The question addressed here is at which biaxial strain in the (110) plane the in-plane stress of YInF6 (P4/mmm) reaches 1.5 GPa, within 0.2 GPa, and calculations with UPET at the PET-MAD-S 1.6 level are used to answer it. Only the settings -1.5, -0.75, +0.75 and +1.5 % are accessible to the calculations, which restricts the comparison to these points.

At +1.5 %, the initial calculation yields 1.9 GPa. The result so far was too high, and since more stretching needs more tensile stress, the next run used -0.75 %, which gave -1.0 GPa. Since the results at -0.75 % and +1.5 % bracket the target, +0.75 %, lying between them, is tried next and yields 1.0 GPa. Although the neighbouring settings +0.75 % and +1.5 % bracket the target of 1.5 GPa, neither result lies within the tolerance, so no setting meets the requirement. Of the two, +1.5 % comes closest with 1.9 GPa, and linear interpolation places the target at about +1.17 %.